### Zr3HfCN3 (R3m): volume per atom against strain along [1-100] under uniaxial stress

Runs in VASP with r2SCAN are used to find the strain along [1-100] under uniaxial stress at which the volume per atom of Zr3HfCN3 (R3m) comes to 12.254 Å³, to within 0.005 Å³. The choice is restricted to 0, +0.5, +1 and +1.5 %.

The search begins at 0 %, which gives 12.195 Å³. +1 % is tried next because the value so far is too low and stretching a crystal usually gives it more volume. The result is 12.256 Å³. That meets the target of 12.254 Å³ within the tolerance, so no further runs are needed. An interpolation between the runs gives about +0.967 % for exactly 12.254 Å³.